Which of the 12 crystals that contain nickel has a density of 10.547 g/cm³, to within 0.400 g/cm³? The density is calculated for one candidate at a time with PET-OMAD-S in UPET.

The table below gives the known mean atomic mass of every candidate.

```
candidate,structure,mean atomic mass (u)
Ni2Si3,P-3m1,40
LiNi2Sn,Heusler,61
Ti6AlNi,Pm-3,47
Al2InNi,P2/m,57
NiPt3Si8,Pm-3m,72
NiPdGe2,P2_1/m,78
SrNi2Ge2,I4/mmm,70
TiZn2Ni2Au,P4mm,82
MnCoNiW,Fmmm,89
NiPtRu2,P3m1,114
AlNi,P2_13,43
NiW2B2,Immm,90
```

The search draws on a trend seen in earlier results for crystals that contain nickel, where a higher mean atomic mass mostly comes with a higher density. The first candidate is SrNi2Ge2, with a calculated density of 6.721 g/cm³. The last result is short of the target, so the search moves to NiW2B2, which has a higher mean atomic mass (90 u). It returns 14.622 g/cm³. Since the value is too high, NiPt3Si8 is tried next because of its lower mean atomic mass of 72 u. Its result is 7.919 g/cm³. A straight line through the last two results puts the target at a mean atomic mass of about 79 u. Of the remaining candidates, NiPdGe2 comes closest (78 u), and it gives 8.882 g/cm³. A linear estimate from the last two results suggests a mean atomic mass of roughly 88 u. The nearest remaining candidate is MnCoNiW, at 89 u, which yields 12.879 g/cm³. The last two results, joined by a straight line, indicate a mean atomic mass of around 83 u. The closest candidate still available is TiZn2Ni2Au (82 u). Its result is 10.354 g/cm³. The value is close enough to 10.547 g/cm³, so this is the crystal required.